We calculate the uniaxial stress of MgSn3 (P6_3/mmc) with r2SCAN in the unnamed plane-wave code at several values of the strain along [0001] under uniaxial stress, and stop when it reaches −0.78 GPa within 0.07 GPa. At present the workflow accepts just the settings -1, -0.5, +0.5 and +1 %.

We begin with a run at +1 %, which gives 0.71 GPa.

The current value is too high, and more stretching needs more tensile stress. The next run therefore uses +0.5 % and returns 0.37 GPa.

Drawing a straight line through the last two results, we expect the target at about −1.19 %. The closest setting we can use is −1 %, which gives −0.74 GPa.

This is within the tolerance, so the search ends.